We want the biaxial strain in the (100) plane at which the strain normal to the plane of Hf2TiCrN4 (Pmm2) reaches 0.53 %, within 0.10 %, and we find it with PBEsol calculations in GPAW. The runs are limited to -1.6, -0.8, +0.8 and +1.6 %, and nothing in between.

The first run, at +0.8 %, gives -0.47 %.

Right now we are too low. Here the physics helps: a crystal that is stretched in a plane usually gets thinner across it. That points us to -0.8 %, which gives 0.48 %.

That is within the tolerance, so we stop here after two runs.